### Finding the biaxial strain in the (001) plane that gives Ni6Si5Ge (Pmm2) the wanted volume per atom

The aim here is to find the biaxial strain in the (001) plane at which Ni6Si5Ge (Pmm2) has a volume per atom of 11.37 Å³, within 0.03 Å³. The calculations use PBEsol in VASP. We only have calculations at -3.6, -2.4, -1.2 and 0 %, so those are the settings to choose from.

The first run, at 0 %, gives 11.58 Å³. So far the result is too high. We know that stretching a crystal usually gives it more volume, so the search moves to −2.4 %. That run gives 11.23 Å³. A straight line through the last two runs reaches the target at about −1.4 %. The nearest available setting is −1.2 %, which gives 11.39 Å³. It is within the tolerance, so the search is done after three runs.

The table below lists every run from the text above, from first to last.

| strain (%) | volume per atom (Å³) |
|---|---|
| 0 | 11.58 |
| −2.4 | 11.23 |
| −1.2 | 11.39 |